**Setting the minimum direct gap of ZnS (zinc blende) by varying the thickness of a film with (110) faces**

At which thickness of a film with (110) faces does the minimum direct gap of ZnS (zinc blende) come to 2.43 eV, within 0.01 eV? This is determined with WC in PySCF 2.15.1. Structures relaxed previously with r2SCAN were used for these calculations. Calculations are available for 3.8, 5.7, 7.6 and 9.5 Å only.

A first run at 3.8 Å gives 2.86 eV.

The first run was made at the extreme setting and gave a value that is too high, so only settings on one side remain. The next run, at 5.7 Å, gives 2.43 eV.

This result lies within the tolerance, so no further runs are made.